The aim here is to find, among 11 crystals that contain titanium, one with a mean nearest-neighbour distance of 2.04 Å to within 0.03 Å. Each candidate is calculated in turn using PBE in VASP.

We already know the mean atomic mass of each candidate, collected in the table below.

| candidate | structure | mean atomic mass (u) |
|---|---|---|
| Ti2TaNb3N6 | Cm | 53 |
| TiGeO3 | R-3 | 34 |
| CaTi2PbO6 | Amm2 | 44 |
| TiFeCoNi | P4mm | 55 |
| LiTiSnSbO6 | R3 | 39 |
| TiRh3 | Cu3Au type | 89 |
| Hf2Ti2C3N | R3m | 63 |
| Ti2Mo2CN | Imm2 | 52 |
| TiAl2Co | R3m | 40 |
| SrCaTiO4 | I4mm | 34 |
| ZrTiSi2O8 | P321 | 27 |

For crystals that contain titanium, a higher mean atomic mass has mostly gone along with a larger mean nearest-neighbour distance in earlier results. That trend guides which candidate to try.

Our first calculation, for ZrTiSi2O8, yields 1.72 Å. That is too low, so we turn to a crystal with a higher mean atomic mass: CaTi2PbO6, whose mean atomic mass is 44 u. It gives 1.97 Å. From a linear estimate based on the last two results, the target lies at a mean atomic mass of about 49 u. Among those left, Ti2Mo2CN is nearest (52 u) and gives 2.04 Å. It therefore matches the target of 2.04 Å, and the search is complete.